Adjusting pressure to reach a set elastic constant C44 for Be (hcp)

The pressure is sought at which Be (hcp) has an elastic constant C44 of 158.8 GPa (tolerance 0.6 GPa). Runs are done with PET-OMAD-S in UPET. The search is confined to 0, 1.5, 3, 4.5 and 6 GPa, since runs are possible at these settings only.

A first run at 0 GPa gives a value of 147.9 GPa. Setting 1.5 GPa was chosen next. The first run, at the end of the available range, had given a value below the target, which leaves only settings on one side. The run with 1.5 GPa gives 152.8 GPa. A straight line through the last two runs reaches the target at about 3.3 GPa. The nearest available setting, 3 GPa, gives 156.4 GPa. The last two runs, joined by a straight line, point to roughly 4.0 GPa. Run at 4.5 GPa: 158.7 GPa. The search ends here, since the result is close enough to the target. Total: four runs.